Calculations in SevenNet with SevenNet-l3i5 are used here. They should find the strain along [0001] under uniaxial stress at which VMoN2 (P-3m1) reaches a volume per atom of 9.52 Å³, within 0.01 Å³. Each run must use one of the listed settings. These are 0, +1, +2 and +3 %.

First try: 0 %. This gives 9.48 Å³. We know that stretching a crystal usually gives it more volume. The current value is too low. This points to +1 % as the next setting. The result is 9.53 Å³. This is within the tolerance. The search ends.